The task is to locate the pressure at which AlGaIn2AsP3 (Pmm2) reaches a volume per atom of 23.24 Å³, with a tolerance of 0.04 Å³. Calculations were done with r2SCAN in the unnamed plane-wave code. Only the following settings can be checked: 0, 1, 2 and 3 GPa.

Starting at 0 GPa yields 23.54 Å³. At this stage the value is too high. Given that pressure lowers the volume per atom, 2 GPa is the setting to try. It returns 22.95 Å³. Drawing a straight line through the last two results puts the target near 1.0 GPa. At 1 GPa, the nearest setting available, the result is 23.23 Å³. This lies within tolerance of the target of 23.24 Å³, and the search ends after three runs.